Among 11 crystals of space group C2/m that contain nitrogen, which one has a density of 7.41 g/cm³? The tolerance is 0.30 g/cm³. Candidates are calculated one after another with PBE in CP2K.

Each candidate's mean atomic mass is already known. The table below shows these values.

```
candidate   mean atomic mass (u)
Hf2WMoN4                      87
ZrHfTi2N4                     53
ScGaN2                        36
Ta3CrMo2N6                    73
Ti3CN2                        31
ScAlN2                        25
MgGeC2N4                      22
ScInN2                        47
Ta2Mo2CN3                     76
Ta2Ru2CN3                     77
Nb2VN3                        46
```

Within crystals of space group C2/m that contain nitrogen, the mean atomic masses and densities from earlier results mostly rise together. A higher mean atomic mass thus points to a higher density. This guides which candidate is tried next.

The search begins with Ta2Mo2CN3, which gives a density of 12.12 g/cm³. The target is lower than this result. A candidate with a lower mean atomic mass is therefore chosen. Nb2VN3, at 46 u, gives 7.59 g/cm³. This matches the target of 7.41 g/cm³ within the tolerance. It is the crystal that was sought.